We search 10 films with (001) faces that contain niobium for one with a surface energy of 2.35 J/m², within 0.06 J/m². One candidate at a time is calculated with PBE in Quantum ESPRESSO 7.5. Each candidate's mean nearest-neighbour distance is known from earlier calculations. The values are:

| candidate | crystal structure | film | mean nearest-neighbour distance (Å) |
|---|---|---|---|
| Ta2NbGe6(001) | C222 | 6.8 Å | 2.658 |
| LuNbO4(001) | P2/c | 7.8 Å | 1.935 |
| LaNbO4(001) | I4_1/a | 5.9 Å | 1.951 |
| HfNbO4(001) | P2_1/c | 5.3 Å | 1.940 |
| Nb5CN4(001) | I4/m | 8.8 Å | 2.160 |
| Ta2NbC3(001) | Immm | 9.5 Å | 2.173 |
| Ta2NbSi3Ge3(001) | C2 | 13.4 Å | 2.601 |
| Nb(001) | bcc | 11.6 Å | 2.802 |
| NbC(001) | rock salt | 13.4 Å | 2.183 |
| Ti2NbN3(001) | I4/mmm | 19.4 Å | 2.102 |

For films with (001) faces that contain niobium, earlier results give a useful rule: when the mean nearest-neighbour distance is larger, the surface energy is mostly higher too. The choice below follows this rule. Candidate 1 is HfNbO4(001), with a calculated surface energy of 1.03 J/m². The result is below the target. The next choice is a crystal with a larger mean nearest-neighbour distance: Ta2NbSi3Ge3(001), at 2.601 Å. It gives 2.03 J/m². The value is short of the target, so a crystal with a larger mean nearest-neighbour distance comes next. For Ta2NbGe6(001), with 2.658 Å, the result is 1.81 J/m². The result for Ta2NbGe6(001) moved away from the target, against the rule of thumb. So the mean nearest-neighbour distance does not decide everything. The search continues. To raise the result, we choose a larger mean nearest-neighbour distance. The candidate Nb(001) (2.802 Å) gives 2.37 J/m². The value is within the tolerance. This crystal is therefore the one sought, and the search ends after four runs.